At which biaxial strain in the (0001) plane does WMoTe3Se (P3m1) have a minimum direct gap of 0.679 eV? A deviation of up to 0.010 eV is accepted. The search uses LDA calculations run in PySCF 2.15.1. The calculations used structures relaxed earlier with rev-vdW-DF2. Only the settings -2.25, -1.5, -0.75 and 0 % are available for runs.

The search starts at 0 %. The result is 0.602 eV. Run 1 used the outermost setting. The value was below the target. Settings past this end do not exist. The search therefore continues inward with -1.5 %. This run gives 0.754 eV. The last two results define a straight line. It meets the target near -0.76 %. The next run is at -0.75 %, the nearest available setting, and gives 0.676 eV. This matches the target of 0.679 eV closely enough. The search ends.